### Target volume per atom of MnN (I-4m2): search over biaxial strain in the (001) plane

Calculations with PBE in VASP were used to determine the biaxial strain in the (001) plane at which the volume per atom of MnN (I-4m2) reaches 10.003 Å³, within 0.010 Å³. No settings other than -1.5, -0.75, 0, +0.75 and +1.5 % were considered in the calculations.

The value obtained in the first run, at 0 %, is 9.949 Å³.

The next run used +1.5 %, which gave 10.047 Å³. This setting was chosen on the side indicated by physics, since stretching a crystal usually gives it more volume and the preceding value was too low.

By a linear estimate from the last two runs, the target lies at about +0.83 %. The run is made at the nearest available setting, +0.75 %, and gives 9.996 Å³.

The target 10.003 Å³ is thereby reached within the tolerance, and no further runs were made.